I search 12 crystals that contain gallium for a volume per atom of 24.787 Å³, allowing 0.700 Å³. One candidate at a time, I compute the volume per atom with PET-OMat-S in UPET 0.3.1. Below is the mean atomic mass of every candidate, known before the search.

| candidate | mean atomic mass (u) |
|---|---|
| Ga2InSbN2 (I-4m2) | 67 |
| Ga5InSb5N (Pmm2) | 91 |
| ScGaBN3 (P3m1) | 28 |
| AlGaAsP (Pm) | 51 |
| LaScCrGa6 (F-43m) | 73 |
| Al2Ga5In3As10 (Pm) | 75 |
| Ga2InSb2P (I-4m2) | 88 |
| Al7GaN8 (P3m1) | 23 |
| GaB5As6 (Cm) | 48 |
| AlGa3Sb2P2 (Fmm2) | 68 |
| GaCuTeS (Aem2) | 73 |
| TaGaCd2As4 (Pmm2) | 97 |

In earlier results for crystals that contain gallium, the volume per atom is mostly larger when the mean atomic mass is higher. This tells me which candidate to try.

First I calculate GaB5As6: 15.435 Å³. Too low. I move to a higher mean atomic mass and choose Ga2InSb2P (88 u), which gives 28.751 Å³. A straight line through the last two results puts the target at a mean atomic mass of about 76 u. Of the crystals left, Al2Ga5In3As10 comes nearest (75 u), and it gives 25.433 Å³. That matches the target of 24.787 Å³ within the tolerance, so I stop here.